Which biaxial strain in the (001) plane gives YAs (rock salt) a Drude plasma energy of 2.800 eV, within 0.020 eV? To find out, we calculate the Drude plasma energy with PBEsol in the unnamed plane-wave code at several settings. Only the settings -4.5, -3, -1.5 and 0 % are open to calculation, and no values in between can be tried.

We begin at 0 % and obtain 2.538 eV.

An extreme setting was used first, and it produced a value below what we want. The search can only go one way from there. The next run, with -3 %, gives 2.802 eV.

That is close enough to the target of 2.800 eV, so we stop.